### Identifying, among films with (100) faces, a crystal with a specified ionisation energy

Among 10 films with (100) faces, a crystal is sought with an ionisation energy of 6.25 eV, within a tolerance of 0.10 eV. The ionisation energy of each candidate is calculated in turn with HISS, using the unnamed plane-wave code. Relaxation of the crystal structures was carried out in advance with HSE06.

For each candidate, the band gap has been determined in earlier calculations. These values are collected below.

| candidate | crystal structure | film | band gap (eV) |
|---|---|---|---|
| TeO2(100) | P2_12_12_1 | 8.6 Å | 4.32 |
| GaAg2BS4(100) | I-4 | 11.0 Å | 2.54 |
| Ag2SiSe3(100) | Cmc2_1 | 18.0 Å | 2.39 |
| Ag3AsS4(100) | Pmn2_1 | 11.6 Å | 2.80 |
| Sn2Te5(100) | C2/m | 5.8 Å | 1.72 |
| BeAg2SnS4(100) | I-4 | 5.6 Å | 3.19 |
| Ga2O3(100) | Pbcn | 3.7 Å | 4.45 |
| Zn2GaNO2(100) | Cmc2_1 | 14.4 Å | 3.59 |
| Mg2CdSeS2(100) | Cmc2_1 | 6.2 Å | 4.11 |
| Pb7Se2S5(100) | C2/m | 8.2 Å | 1.88 |

For films with (100) faces, earlier results suggest that a larger band gap usually accompanies a higher ionisation energy, and the candidates are chosen with this in mind. The search begins with Zn2GaNO2(100), whose ionisation energy is calculated to be 6.75 eV. Being too high, this value points to a crystal with a smaller band gap. BeAg2SnS4(100), with 3.19 eV, is calculated next and gives 6.45 eV. Drawing a straight line through the two most recent results, the target corresponds to a band gap of approximately 2.92 eV. The closest remaining candidate is Ag3AsS4(100), at 2.80 eV, which gives 6.74 eV. The result for Ag3AsS4(100) has moved away from the target, contrary to the rule of thumb, which indicates that the band gap is not the only factor involved. The search nonetheless continues. Since the value exceeds the target, the next candidate should have a smaller band gap. The choice falls on Ag2SiSe3(100) (2.39 eV), which gives 6.26 eV. Accordingly, this is the crystal that was looked for, and no further candidates need be examined.